We want to find, among 8 single layers that contain carbon, one whose band gap is 1.214 eV to within 0.030 eV. Each candidate is calculated in turn with rev-vdW-DF2 in CP2K 2026.2.

For each candidate, the mean nearest-neighbour distance is known from earlier work, and the table below summarises it.

```
candidate  mean nearest-neighbour distance (Å)
TaSbC2                                    2.10
SiSnCS                                    2.03
C                                         1.43
CdC12                                     1.61
VSbC2                                     2.02
NaC12                                     1.59
SiPbCS                                    2.05
AuC12                                     1.58
```

Since earlier results for single layers that contain carbon show that those with a larger mean nearest-neighbour distance mostly have a larger band gap, we let the mean nearest-neighbour distance guide which candidate comes next. The first candidate is CdC12, and its band gap comes out as 0.000 eV. Because the result is too low, we choose TaSbC2 next, whose mean nearest-neighbour distance of 2.10 Å is larger. Its value is 1.219 eV. That matches the target of 1.214 eV closely enough, and this crystal is the one the search was after.